**A prescribed mean nearest-neighbour distance for TiSi2GeO8 (P3m1) and the pressure required to reach it**

It is asked at which pressure the mean nearest-neighbour distance of TiSi2GeO8 (P3m1) reaches 1.6095 Å, within 0.0030 Å. The question is answered by calculations with rSCAN in VASP. The settings open to calculation are restricted to 0, 5, 10, 15 and 20 GPa.

The search is begun at 5 GPa, where 1.6396 Å is obtained. The value obtained so far is too high. Since pressure usually brings the atoms closer together, the next run is made at 15 GPa, which gives 1.6092 Å. The deviation from the target of 1.6095 Å is within the tolerance, so the search stops here, after two runs in all. Interpolated between the runs, the setting for exactly 1.6095 Å is about 14.90 GPa.